Finding a crystal with a set longitudinal speed of sound among crystals of space group Pm-3m that contain bromine

Search over 13 crystals of space group Pm-3m that contain bromine for a longitudinal speed of sound of 2.5 km/s, to within 0.1 km/s. Calculations: PBEsol in VASP 6.6.1, one crystal at a time.

From previous calculations, the volume per atom of each candidate is as follows.

| candidate | volume per atom (Å³) |
|---|---|
| KAg3Br4 | 25.1 |
| K4IBr3 | 37.5 |
| K4BrCl3 | 31.8 |
| Rb3BrO | 32.4 |
| RbK3Br4 | 36.6 |
| Na4Br3Cl | 24.9 |
| Na4BrCl3 | 22.9 |
| NaLi3Br4 | 21.6 |
| Rb3NaBr4 | 37.4 |
| Cu3AgBr4 | 19.6 |
| Cs3KBr4 | 44.5 |
| K4H3Br | 27.8 |
| Cs3LiBr4 | 42.7 |

Within crystals of space group Pm-3m that contain bromine, earlier results suggest that a larger volume per atom mostly means a lower longitudinal speed of sound. Candidates picked with that in mind.

For KAg3Br4, taken first, the calculated longitudinal speed of sound is 3.1 km/s.

Result above target. Next candidate Rb3BrO, whose volume per atom of 32.4 Å³ is larger. It gives 3.1 km/s.

That is above the target. Moved to a larger volume per atom with Cs3LiBr4, at 42.7 Å³. Result: 2.5 km/s.

This is the crystal sought (target 2.5 km/s). Search stopped after three runs.